This section searches for the biaxial strain in the (001) plane at which KPH2SO3 (Cm) has a volume per atom of 15.244 Å³, within 0.030 Å³. The runs use vdW-DF in SIESTA 5.4.2. The data set covers 0, +1, +2 and +3 % and no intermediate settings.

The search opens with a run at 0 %, which gives 15.022 Å³. The value so far is too low. Since stretching a crystal usually gives it more volume, the next run uses +2 %, which gives 15.469 Å³. A linear estimate from the previous two runs gives about +1.0 %. Next comes +1 %, the nearest available setting, with 15.245 Å³. With the target of 15.244 Å³ met within the tolerance, the search ends.